### What share of In replaced by Al gives ScIn3O6 (R3) the lattice parameter c we want?

The aim is to find the share of In replaced by Al that gives ScIn3O6 (R3) a lattice parameter c of 13.26 Å, within 0.02 Å. This is worked out with a series of calculations using PBEsol in GPAW 26.7.0. Only 0, 33.3, 66.7 and 100 % are available as settings for the runs.

The search opens at 0 %, with a result of 14.47 Å. The opening run sat at one end of the range of settings, and its value was too high. With only one direction left to explore, we move to 66.7 %, which produces 13.30 Å.

That was a step the right way, but not a big enough one. At 100 %, further along, the result is 13.26 Å. At 100 % the value is 13.26 Å, close enough to 13.26 Å. The search took three runs.

All of the runs mentioned so far are collected below, in the order they were done.

| share replaced (%) | c (Å) |
|---|---|
| 0 | 14.47 |
| 66.7 | 13.30 |
| 100 | 13.26 |